Screening crystals of space group Amm2 for a target Young's modulus

Among 11 crystals of space group Amm2, I looked for one with a Young's modulus of 77.7 GPa within 10.0 GPa, calculating the Young's modulus with MACE-MPA-0 in MACE 0.3.16 for one candidate at a time.

Table 1 lists the volume per atom of each candidate, taken from earlier calculations.

```json
[
  {"candidate": "Ti3PtSi4", "volume per atom (Å³)": 14.25},
  {"candidate": "MgMn5Ir2", "volume per atom (Å³)": 13.50},
  {"candidate": "Y2Mn2AlSb", "volume per atom (Å³)": 21.46},
  {"candidate": "FeCo2Mo3B3", "volume per atom (Å³)": 10.17},
  {"candidate": "Li4Cu4As3P", "volume per atom (Å³)": 15.41},
  {"candidate": "ScHf5FeSb2", "volume per atom (Å³)": 20.72},
  {"candidate": "PtWMoSi3", "volume per atom (Å³)": 14.30},
  {"candidate": "ScNbPb2O6", "volume per atom (Å³)": 14.54},
  {"candidate": "Ca8Bi3PO2", "volume per atom (Å³)": 26.26},
  {"candidate": "TaReW", "volume per atom (Å³)": 16.29},
  {"candidate": "MnFe3Ni2B6", "volume per atom (Å³)": 7.82}
]
```

For crystals of space group Amm2, previous results indicate that the Young's modulus is mostly lower when the volume per atom is larger. This guided my selection.

1. The search opened with MnFe3Ni2B6, which yielded 349.6 GPa.
2. The result lies above the target, which calls for a larger volume per atom. I took ScHf5FeSb2, at 20.72 Å³, and its calculation gave 119.5 GPa.
3. Drawing a straight line through the two most recent points, I expect the target at a volume per atom of roughly 23.06 Å³. I therefore calculated Y2Mn2AlSb, whose volume per atom of 21.46 Å³ is the closest left, and obtained 84.4 GPa.

This matches the target of 77.7 GPa within the tolerance, so the search ended here after three runs.